## A target density among crystals of space group P4/mmm

Which of 9 crystals of space group P4/mmm has a density of 12.9 g/cm³, within 0.4 g/cm³? We calculate the density for one candidate at a time, using PBE in VASP 6.6.1.

We start from what is known. The following table lists the mean atomic mass of each candidate.

```
candidate,mean atomic mass (u)
LaHfF5,58.9
Ta2H,121.0
Ho4S,138.4
LaY4F,85.6
TaH,91.0
AgSi2,54.7
GaSnH3,38.3
Sn3S5,64.6
Ti2Al,40.9
```

In earlier results for crystals of space group P4/mmm, crystals with a higher mean atomic mass mostly show a higher density. The choice of candidate follows this trend.

We begin with Ta2H. Its density comes out as 14.3 g/cm³.

That is too high, so next we pick a crystal with a lower mean atomic mass: TaH, at 91.0 u. It gives 13.1 g/cm³.

This is within the tolerance of the target, so this crystal is the one we were looking for.